The aim is to find, among 13 crystals of space group Pm-3m, a crystal whose density of states near the Fermi level is 0.12 states/eV per atom to within 0.03 states/eV per atom. Candidates are calculated one after another using LAK in VASP. For each candidate, the volume per atom has already been calculated. These values are as follows.

| candidate | volume per atom (Å³) |
|---|---|
| Ti4BN3 | 10.14 |
| LaPd3B | 17.95 |
| Lu3MgO | 21.12 |
| Hf4CN3 | 11.96 |
| Zr4BN3 | 12.96 |
| Sc3ZrN4 | 11.84 |
| Hf4BN3 | 12.29 |
| AlSn3N | 21.83 |
| Ti3AlC | 14.87 |
| Mg3SnO4 | 11.92 |
| LaB6 | 10.35 |
| TcN | 11.18 |
| Sc3TlB | 21.16 |

Among crystals of space group Pm-3m, a larger volume per atom has in earlier results mostly gone together with a higher density of states near the Fermi level. The search makes use of this tendency.

The search starts with AlSn3N, and the result is 0.48 states/eV per atom. The last value being too high, Ti3AlC follows, with a smaller volume per atom of 14.87 Å³. It returns 0.57 states/eV per atom. Ti3AlC does not follow the expected trend: its result lies further from the target. This shows that volume per atom is not all that counts. The search continues. Being too high, the last result points to a smaller volume per atom. LaB6, with 10.35 Å³, is calculated next and gives 0.13 states/eV per atom. This is the crystal that was sought, and the search ends here.